The task is to find, among 11 crystals that contain niobium, one with a Debye temperature of 289.86 K, give or take 20.00 K. Candidates are calculated one by one with PBE in CP2K 2026.2. The candidates and their known values of mean atomic mass are these:

| candidate | structure | mean atomic mass (u) |
|---|---|---|
| Li3NbTe2S2 | Cmm2 | 54.13 |
| Nb6SiPb | Pm-3 | 99.09 |
| K2TaNbO6 | Fm-3m | 44.80 |
| Nb2CrSi6 | C222 | 45.15 |
| NbAlC2 | P4/mmm | 35.98 |
| NbMo2 | I4/mmm | 94.94 |
| CaNbO3 | cubic perovskite | 36.20 |
| HfNbC2 | P4/mmm | 73.85 |
| TaNbTe8 | P422 | 129.47 |
| NbRu3 | Cu3Au type | 99.03 |
| TaNbW2 | F-43m | 160.38 |

Previous results for crystals that contain niobium suggest a useful rule: where the mean atomic mass is higher, the Debye temperature is mostly lower. The search makes use of this. For NbRu3, the first crystal calculated, the Debye temperature is 462.36 K. That is too high, so the next candidate should have a higher mean atomic mass: TaNbW2, with 160.38 u. It gives 284.59 K. This is the crystal being sought, so the search ends here.